This search covers 12 crystals of space group R3m. It looks for a minimum direct gap of 1.485 eV, within 0.070 eV. Each run is a PW91 calculation in GPAW 26.7.0 for a single candidate. The crystal structures had been relaxed with PBEsol before these calculations.

The following table gives each candidate with its mean atomic mass, known beforehand.

| candidate | mean atomic mass (u) |
|---|---|
| Zn2TeSe | 84.3 |
| MgGaInO4 | 39.0 |
| GeTe | 100.1 |
| LuScO3 | 53.6 |
| Sr2SeSO2 | 53.0 |
| Al2AsP | 40.0 |
| LiBiSe2 | 93.5 |
| GaInCdO4 | 51.6 |
| Ga2AsP | 61.3 |
| VTlGeC | 85.0 |
| Zn2SeS | 60.4 |
| Cd2TeSe | 107.8 |

For crystals of space group R3m, earlier results link the mean atomic mass to the minimum direct gap. A higher mean atomic mass mostly means a smaller minimum direct gap. Candidates are chosen accordingly.

The first calculation is for LuScO3. The result is 3.324 eV. Since the value is too high, GeTe follows. Its mean atomic mass of 100.1 u is higher. The calculation gives 0.548 eV. A straight line through the last two results puts the target at a mean atomic mass of about 84.4 u. Among those left, Zn2TeSe comes nearest, at 84.3 u. It gives 0.570 eV. Too low. The next pick is Ga2AsP, whose mean atomic mass is lower, at 61.3 u. It gives 1.021 eV. Since the value is too low, Zn2SeS follows. Its mean atomic mass of 60.4 u is lower. The calculation gives 1.505 eV. This crystal matches the target of 1.485 eV. The search is complete after five runs.